Target density within crystals of two elements

Sought among 11 crystals of two elements: a density of 4.333 g/cm³, within 0.100 g/cm³. Candidates are calculated one at a time with PBE in the unnamed code.

The candidates with their known mean atomic mass:

| candidate | mean atomic mass (u) |
|---|---|
| Sn3As (R-3m) | 108 |
| CdTe6 (R-3m) | 125 |
| GaF (Imm2) | 44 |
| NiBr3 (ReO3 type) | 75 |
| Y3Si5 (P-62m) | 51 |
| NiSi (P2_13) | 43 |
| Be2Br (Pnnm) | 33 |
| Sr3O2 (R-3c) | 59 |
| V2Br (P6/mmm) | 61 |
| Hg3W (Im-3m) | 196 |
| SnO (Cmmm) | 67 |

The search is guided by earlier results for crystals of two elements: where the mean atomic mass is higher, the density is mostly higher as well.

Candidate 1 is Be2Br, with a density of 3.056 g/cm³. Below the target, so a higher mean atomic mass is tried next. Y3Si5, at 51 u, gives 4.290 g/cm³. This crystal is the one looked for, and the search ends here.